Which crystal should we pick? The candidates are 12 crystals that contain calcium. The goal is a mean nearest-neighbour distance of 2.2537 Å, within 0.0500 Å. We compute the mean nearest-neighbour distance of each candidate separately, with PBEsol in VASP 6.6.1.

Below is the known mean atomic mass of each candidate.

| candidate | structure | mean atomic mass (u) |
|---|---|---|
| CaHgF4 | Cmmm | 52.78 |
| Ca2Mg4Bi3As | P3m1 | 87.92 |
| CaSn3Te4 | Pm-3m | 113.33 |
| CaSnN2 | R-3m | 46.70 |
| CaZnO2 | I4_1/amd | 34.36 |
| Ca2ScSbO6 | P4/mmm | 34.29 |
| CsCaI3 | Pnma | 110.74 |
| CaLu2FeO6 | R-3 | 54.19 |
| BaCa | CsCl type | 88.70 |
| SrCaZr2O6 | Fm-3m | 40.61 |
| CsKCa2As2 | Pmmm | 67.00 |
| SrCaLi2H6 | P4/mmm | 14.76 |

We can use a trend seen in crystals that contain calcium. Those with a higher mean atomic mass mostly have a larger mean nearest-neighbour distance.

1. First up: CsCaI3. We get a mean nearest-neighbour distance of 3.2240 Å.
2. Too high, so the next pick has a lower mean atomic mass. That is CsKCa2As2, at 67.00 u, and it comes out at 3.1313 Å.
3. Since the value exceeds the target, the next candidate should have a lower mean atomic mass. This is Ca2ScSbO6, at 34.29 u, which yields 2.0975 Å.
4. Fit a straight line to the last two points. The target falls at a mean atomic mass of roughly 39.23 u. We pick SrCaZr2O6 (40.61 u), the nearest one left. We get 2.2293 Å.

So this is the crystal that matches the target of 2.2537 Å. The search ends.